# Adjusting biaxial strain in the (0001) plane to reach a set band gap for Ga3AlN4 (P3m1)

PBEsol calculations in FLEUR are used to find at which biaxial strain in the (0001) plane the band gap of Ga3AlN4 (P3m1) equals 1.96 eV, within 0.02 eV. Calculations can be carried out only at the following settings: 0, +1, +2 and +3 %.

At 0 %, the first run gives 2.30 eV. With the first run at the end of the available range and its result too high, all remaining candidates lie on one side. +2 % is tried next and gives 2.10 eV.

Using a straight line through the last two runs, the estimate is about +3.4 %. The nearest setting, +3 %, yields 1.95 eV. That result lies within the tolerance, so the search stops here after three runs.